### Finding the pressure that gives ScGaIn2N4 (Cm) the wanted lattice parameter a

For ScGaIn2N4 (Cm), I look for the pressure that brings the lattice parameter a to 12.61 Å, with a tolerance of 0.01 Å. Each run is a revTPSS calculation in VASP. For this question, I am limited to 0, 2.5, 5 and 7.5 GPa.

I begin at 2.5 GPa, which gives 12.54 Å. My result is too low at this point. Since pressure usually shortens the lattice parameters, the next setting should be 0 GPa. It gives 12.61 Å. With this I have reached 12.61 Å within the tolerance, after two runs in all.